## Choosing from crystals of three elements by volume per atom

The target is a volume per atom of 14.4 Å³, within 0.5 Å³, among 13 crystals of three elements. Each candidate's volume per atom is calculated in turn with PBEsol in the unnamed plane-wave code. The mean atomic mass of each candidate is already known and is listed below.

| candidate | structure | mean atomic mass (u) |
|---|---|---|
| GaAl3As4 | Amm2 | 56.29 |
| FeNiSi4 | R-3m | 37.81 |
| CdHgS2 | Cm | 94.28 |
| FeTeO4 | Cmmm | 41.24 |
| ZrSnO4 | C2/m | 45.66 |
| Zn6SeS5 | P-62m | 52.63 |
| Gd2BiN | P4/nmm | 134.37 |
| NbGaO4 | Cmmm | 37.77 |
| LaRh3Si2 | P6/mmm | 83.97 |
| Ga2In5N7 | R3m | 57.97 |
| SrMnF6 | R-3m | 32.07 |
| Ga4AsP3 | Amm2 | 55.84 |
| Ta5V3N8 | Amm2 | 73.10 |

In earlier results for crystals of three elements, the volume per atom was mostly larger where the mean atomic mass was higher. I took this as the guide for the search.

For GaAl3As4, the first candidate, the result is 22.8 Å³. Above the target. SrMnF6 has a lower mean atomic mass, 32.07 u, and gives 12.3 Å³. A linear estimate through the last two results puts the mean atomic mass at about 36.91 u. The nearest remaining crystal, NbGaO4 at 37.77 u, gives 10.9 Å³. Against the rule of thumb, NbGaO4 moved the value away from the target. The mean atomic mass evidently does not decide alone. I continued from there. Since the value is too low, the next choice is Ga4AsP3, whose mean atomic mass is higher at 55.84 u. The result is 20.7 Å³. A straight line through the last two results puts the target at a mean atomic mass of about 44.22 u. Of those left, ZrSnO4 comes nearest (45.66 u), and it gives 14.5 Å³. This is the crystal in question. The search is finished after five runs.